One candidate at a time, LDA calculations in SIESTA give the work function of 9 films with (101) faces until one reaches 5.79 eV, within 0.06 eV. For each candidate, earlier calculations have already given the mean nearest-neighbour distance:

| candidate | crystal structure | film | mean nearest-neighbour distance (Å) |
|---|---|---|---|
| PdSi(101) | P4/nmm | 11.3 Å | 2.42 |
| AlNi(101) | CsCl type | 12.2 Å | 2.42 |
| ZnAuPd2(101) | – | 9 Å, Au at the surface | 2.54 |
| ZnHgPd2(101) | – | 9 Å, Hg at the surface | 2.56 |
| BaRh2As2(101) | I4/mmm | 11.5 Å | 2.57 |
| CuO(101) | P4_2/mmc | 15.1 Å | 1.88 |
| ZnPd(101) | – | 9 Å, Zn at the surface | 2.53 |
| PdPb2(101) | I4/mcm | 8.9 Å | 2.81 |
| MgZnPd2(101) | – | 9 Å, Mg at the surface | 2.56 |

The choice rests on earlier results for films with (101) faces. There, the work function is mostly smaller where the mean nearest-neighbour distance is larger.

The first candidate is ZnPd(101). Its work function comes out as 4.76 eV. The last result is below the target, so the search moves to a smaller mean nearest-neighbour distance. CuO(101), with 1.88 Å, gives 5.76 eV. The search ends with CuO(101), at 5.76 eV, after two runs.